At what biaxial strain in the (010) plane does YScAl2N4 (P2/m) reach a density of 4.803 g/cm³, within 0.020 g/cm³? I addressed this with a series of PBEsol calculations in Quantum ESPRESSO 7.5. Calculations can be carried out only at the following settings: -4.5, -3, -1.5 and 0 %.

I started the search at -3 %, which gave 5.007 g/cm³.
It is known that stretching a crystal usually lowers its density. As my value so far was too high, I moved to -1.5 %, where the calculation gave 4.904 g/cm³.
From a linear estimate through the last two points, the target should lie at roughly 0.0 %. I chose 0 % as the nearest available setting, which gave 4.801 g/cm³.
With this value inside the tolerance, I stopped the search after three runs in total.